The question is which of 12 crystals of three elements has a density of 6.04 g/cm³, within 0.10 g/cm³. The density is calculated with RPBE in SIESTA, one candidate at a time. For all candidates, the mean atomic mass is known in advance:

| candidate | mean atomic mass (u) |
|---|---|
| CdGeN2 (P3m1) | 53.26 |
| Ga3InN4 (Pm) | 47.50 |
| CuAg2O2 (R-3m) | 62.26 |
| BaNbO3 (cubic perovskite) | 55.65 |
| Ga3InP4 (R3m) | 55.99 |
| Fe2CoPd (P4/mmm) | 69.26 |
| BaSnO3 (cubic perovskite) | 60.81 |
| FeCo2Ni (P4/mmm) | 58.10 |
| InCuPd (P3m1) | 94.93 |
| ZrHfO4 (I4_1/a) | 55.62 |
| FeNiPt2 (P4/mmm) | 126.17 |
| RhIrO4 (Cmmm) | 59.85 |

In crystals of three elements, as earlier results show, the density mostly rises with the mean atomic mass, being higher where the mean atomic mass is higher, and the choice follows this.

The calculation for RhIrO4, taken first, yields 9.06 g/cm³. Too high. Moving to a lower mean atomic mass, the next candidate is Ga3InN4 (47.50 u), which gives 5.97 g/cm³. This crystal matches the target, and the search ends here.